Aim: among 11 crystals that contain silicon, find one with a volume per atom of 15.8 Å³, within 0.2 Å³. Candidates are calculated one by one with MS-PBEl in VASP. Each candidate's mean atomic mass is known beforehand and listed below.

| candidate | mean atomic mass (u) |
|---|---|
| V6SiSn (Pm-3) | 56.56 |
| AuSi4 (Ccce) | 61.86 |
| V2Si3Ge (Amm2) | 43.13 |
| WMoSi2Ge2 (Cmmm) | 80.20 |
| V3WSi2C2 (P3m1) | 52.11 |
| Pt3Si2 (P-3m1) | 128.28 |
| AgSiBO4 (I-4) | 30.11 |
| Nb2Co2SiGe (P-4m2) | 67.40 |
| TaWSi2C4 (P3m1) | 58.63 |
| Si3C (R3m) | 24.07 |
| Si5C7 (Pm) | 18.71 |

Since a higher mean atomic mass has mostly meant a larger volume per atom for crystals that contain silicon in earlier results, the next candidate is picked by its mean atomic mass.

Starting with WMoSi2Ge2, the calculated volume per atom is 14.2 Å³. To go up, the next choice is Pt3Si2, whose mean atomic mass of 128.28 u is higher. It gives 15.7 Å³. This is the crystal that was wanted, and the search ends.